# Finding the pressure that gives Si2Ge (Imma) a target lattice parameter c

A lattice parameter c of 5.516 Å, within 0.006 Å, is targeted for Si2Ge (Imma) by varying the pressure. All runs were made in UPET with PET-OMat-S. It should be kept in mind that calculations are possible at 0, 1.5, 3, 4.5 and 6 GPa and at no other settings.

At 0 GPa, a value of 5.549 Å is obtained.

The value so far is too high. Since pressure usually shortens the lattice parameters, the next run uses 1.5 GPa, which gives 5.513 Å.

The result is close enough to the target of 5.516 Å, and two runs were needed in total.

Interpolating between the runs, a value of exactly 5.516 Å is estimated at about 1.37 GPa.